### Searching crystals that contain silicon for a target longitudinal speed of sound

We screen 12 crystals that contain silicon for a longitudinal speed of sound of 4.503 km/s, with a tolerance of 0.100 km/s. Each calculation uses rigid-ion Morse in LAMMPS and treats a single candidate.

For each candidate, the volume per atom is known from previous calculations. These values are shown below.

<table>
<tr><th>candidate</th><th>structure</th><th>volume per atom (Å³)</th></tr>
<tr><td>Mg4SiGeO8</td><td>P3m1</td><td>11.10</td></tr>
<tr><td>Zn4Si3GeO12</td><td>R3</td><td>8.98</td></tr>
<tr><td>TiSi3O8</td><td>P2/m</td><td>8.84</td></tr>
<tr><td>ZrSi2GeO8</td><td>P-1</td><td>9.65</td></tr>
<tr><td>MgZnSi2O6</td><td>Cm</td><td>10.04</td></tr>
<tr><td>Zr6SiGeO16</td><td>C2</td><td>11.16</td></tr>
<tr><td>Mg4SiSnO8</td><td>F-43m</td><td>10.77</td></tr>
<tr><td>TiSiO4</td><td>C222_1</td><td>18.95</td></tr>
<tr><td>BaSiO3</td><td>cubic perovskite</td><td>11.34</td></tr>
<tr><td>ZrTiSiSnO8</td><td>P-1</td><td>10.84</td></tr>
<tr><td>Ni4SiGeO8</td><td>F-43m</td><td>9.82</td></tr>
<tr><td>SiGeSn2O8</td><td>Pmmm</td><td>10.42</td></tr>
</table>

Earlier results for crystals that contain silicon show that a larger volume per atom mostly goes with a lower longitudinal speed of sound. This trend guides the choice of candidates.

We start with BaSiO3, which gives 6.947 km/s.

Since the value is above the target, we try TiSiO4, with a larger volume per atom of 18.95 Å³. This gives 4.502 km/s.

This lies within the tolerance, so this crystal is the one looked for.